Using GPAW 26.7.0 with PBE, a series of runs for CdSe (zinc blende) was made to locate the pressure that gives a maximum zone-centre phonon frequency without LO shift of 171.2 cm⁻¹ to within 2.0 cm⁻¹. At 0, 2, 4, 6 and 8 GPa, and at no other setting, runs could be performed.

A value of 155.4 cm⁻¹ is obtained in the first run, at 0 GPa. The first run was made at one end of the available range, and its result was too low. Only settings on one side of it therefore remain, and the next run uses 2 GPa, which gives 167.2 cm⁻¹. Moving in the same direction but further, to 4 GPa, yields 177.6 cm⁻¹. Although 171.2 cm⁻¹ falls between the results for the neighbouring settings 2 GPa and 4 GPa, neither comes within the tolerance. Of the two, 2 GPa is closer, giving 167.2 cm⁻¹. Interpolating linearly between them places the target at about 2.8 GPa.